**Tuning the lattice parameter a of YAlO3 (cubic perovskite) by pressure**

Task: find the pressure at which YAlO3 (cubic perovskite) has a lattice parameter a of 3.643 Å (tolerance 0.002 Å). Method: PBEsol, in GPAW. Given: calculations can be carried out at 0, 2.5, 5 and 7.5 GPa and at no intermediate or further setting.

At 0 GPa, the first run gives 3.683 Å. Result so far: too high. Known relation: pressure usually shortens the lattice parameters. Next setting accordingly: 2.5 GPa. Value: 3.669 Å. A straight line through the last two runs reaches the target at about 7.1 GPa. The nearest available setting is 7.5 GPa, which gives 3.643 Å. The result lies within the tolerance around the target 3.643 Å. The search stops after three runs.

Table of runs, in the order performed:

\begin{tabular}{lr}
\hline
pressure (GPa) & a (Å) \\
\hline
0 & 3.683 \\
2.5 & 3.669 \\
7.5 & 3.643 \\
\hline
\end{tabular}